The question addressed was which of 9 crystals that contain ruthenium attains a formation energy of -0.34 eV/atom, within 0.03 eV/atom. The formation energy was calculated successively for single candidates, using PET-OMat-S with UPET.

The table below gives the previously known mean atomic mass of each candidate.

```
candidate      structure  mean atomic mass (u)
Ru2W              I4/mmm                128.66
Hf2NiRuSi2          R-3m                 95.49
CoNi2RuSi8          P4mm                 41.84
Ru2SiGe           Pmn2_1                 75.71
Ru3W2               R-3m                134.18
Al8CoNiRh2Ru4       Cmmm                 58.97
Al4CoNi2Ru          Pmmm                 48.16
Nb3Al3Ru2           Pmm2                 70.23
Co2Ru              P-3m1                 72.98
```

For crystals that contain ruthenium, it was found earlier that the formation energy is mostly higher where the mean atomic mass is higher. This trend is used in selecting candidates.

The calculations began with Co2Ru, whose formation energy came out as 0.17 eV/atom. A result above the target was obtained, so CoNi2RuSi8 was selected, having a lower mean atomic mass of 41.84 u. The calculation gave -0.38 eV/atom. A linear estimate from the last two results placed the target at a mean atomic mass of about 44.10 u. The nearest candidate left was Al4CoNi2Ru (48.16 u), which gave -0.66 eV/atom. Against expectation, the value for Al4CoNi2Ru lies further from the target. Evidently the mean atomic mass does not determine the outcome alone. The search was continued. A result below the target was obtained, so Nb3Al3Ru2 was selected, having a higher mean atomic mass of 70.23 u. The calculation gave -0.33 eV/atom. This crystal meets the tolerance and is recorded as the result of the search, which required four runs.